I want to know at which biaxial strain in the (001) plane the minimum direct gap of Ga2AsP (P-4m2) comes to 1.10 eV, within 0.01 eV. To find out, I run PBEsol calculations in VASP. For this question, I am limited to -3, -2, -1 and 0 %.

My first run is at 0 %. The result is 1.05 eV. The first run sat at one end of the available settings and fell short. That leaves me settings on one side only. The next is -2 %, and it gives 1.13 eV. Fitting a straight line through the two latest runs, I estimate -1.3 %. At -1 %, the closest setting available, the value is 1.09 eV. This result lies within the tolerance of the target value, so no further run is needed.